Going through crystals of three elements to match an effective hole mass

Here we have 11 crystals of three elements, and we want the one whose effective hole mass is 1.00 mₑ, give or take 0.05 mₑ. The effective hole mass of each candidate gets calculated with PBE in GPAW 26.7.0, one after the other. Before any of these calculations, the crystal structures had been relaxed with r2SCAN, which is another method.

Here is the minimum direct gap for every candidate, taken from earlier calculations:

```
candidate          minimum direct gap (eV)
NaTlCl3 (Fm-3m)                        1.5
Mg3TeSe2 (P6_3mc)                      1.6
YTaO4 (Cmmm)                           2.8
Zn4HgTe5 (I-4)                         0.8
Al3Sb2As (I-4m2)                       0.9
CsCu2I3 (Cmcm)                         2.1
Zn3Al2S6 (R3)                          2.6
Na3SbS4 (I-43m)                        2.0
Al4GaAs5 (Cm)                          1.7
Al2Hg3S6 (R3)                          1.1
B2PN (P3m1)                            1.1
```

Going by earlier results for crystals of three elements, those whose minimum direct gap is larger mostly have an effective hole mass that is larger. That steers the next pick.

We start with Al4GaAs5, whose effective hole mass comes out as 0.21 mₑ. Below the target. Next is Zn3Al2S6, whose minimum direct gap is larger at 2.6 eV, giving 1.22 mₑ. The result exceeds the target, and the search turns to a smaller minimum direct gap. The choice is CsCu2I3, at 2.1 eV, which yields 1.38 mₑ. That didn't go as expected. With CsCu2I3 we landed further from the target, so clearly the minimum direct gap isn't all that matters. Since the value was above the target, the search moved to a smaller minimum direct gap with Na3SbS4, at 2.0 eV, which gave 1.00 mₑ. So this is the crystal we were looking for.